## Search over strain along [0001] under uniaxial stress for a target density in Cd3SeS2 (P3m1)

At which strain along [0001] under uniaxial stress does the density of Cd3SeS2 (P3m1) come to 5.19 g/cm³, within 0.01 g/cm³? Calculations with Stillinger-Weber in LAMMPS 22 Jul 2025 are used to answer this. Runs are possible at -1, 0, +1 and +2 % only, so the answer has to be one of these settings.

The first run, at 0 %, gives 5.16 g/cm³.

So far the result is too low, and because stretching a crystal usually lowers its density, the search moves to -1 %. There the calculation gives 5.19 g/cm³.

That result lies close enough to 5.19 g/cm³, so no further run is needed.